At what pressure does the minimum direct gap of S (R-3) reach 1.554 eV, to within 0.040 eV? This question is addressed here by calculations with LDA in PySCF 2.15.1. These calculations start from structures that had already been relaxed with HSE06+D3. The set of settings at which calculations were possible is limited to 0, 2, 4 and 8 GPa.

The first calculation, at 0 GPa, gives 2.171 eV.
A value that is too high at an extreme setting leaves only one direction open. Accordingly, 2 GPa was examined next, and it gave 1.843 eV.
A straight line through the last two results reaches the target at about 3.8 GPa. The nearest available setting is 4 GPa, which gives 1.677 eV.
Since the last step fell short, the next run proceeds further in the same direction, to 8 GPa. It gives 1.485 eV.
Between the adjacent settings 4 GPa and 8 GPa the result passes the target of 1.554 eV, but neither lies within the tolerance. The nearest result is that of 8 GPa, namely 1.485 eV. By linear interpolation, the target would be reached at about 6.6 GPa.